Goal: find the thickness of a hydrogen-capped film with (11-20) faces that brings the ionisation energy of SiGe (P-6m2) to 4.60 eV, give or take 0.03 eV. Method: r2SCAN, code: GPAW 26.7.0. The setup allows runs at 5.9, 7.8, 9.8 and 11.7 Å and at nothing in between.

Starting point: 7.8 Å, which gives 4.90 eV. That is too high, and a single run does not tell us which way to go, so we make a second run at 9.8 Å. It gives 4.73 eV. The last step went the right way but not far enough, so we go further, to 11.7 Å. It gives 4.60 eV. This is within the tolerance, and the search is complete after three runs.